We want the shear strain between [010] and [001] at which ZrO2 (P2_1/c) has a mean nearest-neighbour distance of 2.071 Å, with a tolerance of 0.001 Å. Each run is a PBEsol calculation in VASP. Runs can be done at 0, +2.25, +4.5 and +6.75 %, and at no other setting.

Starting at 0 %, the calculation gives 2.084 Å. The result of the first run, made at the edge of the range of settings, was above the target. This leaves settings on one side only. Of these, +2.25 % is run next, with the result 2.083 Å.

The direction was right, but the step was too small. A run at +6.75 %, further in the same direction, gives 2.071 Å. The result meets the target of 2.071 Å within the tolerance. The search stops here.